Tuning the mean nearest-neighbour distance of CsTiCl3 (cubic perovskite) by share of Cl replaced by I

This search seeks the share of Cl replaced by I for which CsTiCl3 (cubic perovskite) has a mean nearest-neighbour distance of 3.09 Å, with a tolerance of 0.02 Å. Each run is a PBEsol calculation performed in GPAW. Calculations are available only at the following settings: 0, 33.3, 66.7 and 100 %.

A first calculation is made at 0 % and returns 2.71 Å. The initial calculation was made at an extreme setting and produced a value below the target. This leaves only settings on one side, and the search proceeds to 33.3 %, for which the result is 2.81 Å. The last step brought the value closer but fell short, so the setting is advanced to 66.7 %. The result is 2.90 Å. The previous step went the right way without going far enough. A run at 100 %, beyond it, yields 3.09 Å. This is within the tolerance around the target, and no further runs are needed. The search required four runs in total.